## Sifting through crystals of space group Imm2 that contain oxygen for a given minimum direct gap

Calculations with PBEsol in Quantum ESPRESSO are made one candidate at a time, to find which of 15 crystals of space group Imm2 that contain oxygen has a minimum direct gap of 2.8 eV, within 0.1 eV.

Previous calculations supply the formation energy for all of the candidates, collected here.

```
candidate     formation energy (eV/atom)
Na2LiN3O6                        −0.9526
MgAl2Ga2CdO8                     −2.3572
MgSiO3                           −2.7023
GaInCu2O4                        −1.2566
AgAu3Bi4O8                       −0.7397
BaSrPdO3                         −2.0737
SiGeSn2O8                        −1.9281
BaHfAl2O6                        −3.0473
TaNbAl2O8                        −2.9124
SrHfAl2O6                        −3.1686
Mg3Zn4O7                         −1.9771
Sr2Ca2Sb2O                       −1.6364
Sr2Ca2As2O                       −1.6857
HfTiPb2O6                        −2.4903
Sr2Ca2Bi2O                       −1.5413
```

Guided by earlier results for crystals of space group Imm2 that contain oxygen, the search relies on the finding that those with a higher formation energy mostly show a smaller minimum direct gap. The search starts with Sr2Ca2As2O, which gives 1.1 eV. Below the target, then. Next in line is MgSiO3, chosen for its lower formation energy of −2.7023 eV/atom, and it gives 4.6 eV. Joining the last two results with a straight line points to a formation energy of roughly −2.1795 eV/atom. That makes BaSrPdO3, with −2.0737 eV/atom, the next choice. It returns 0.6 eV. Going by a straight line through the last two results, the target should sit at a formation energy of about −2.4194 eV/atom. Next comes MgAl2Ga2CdO8 (−2.3572 eV/atom), giving 2.8 eV. That matches the target of 2.8 eV, so this crystal is the one sought.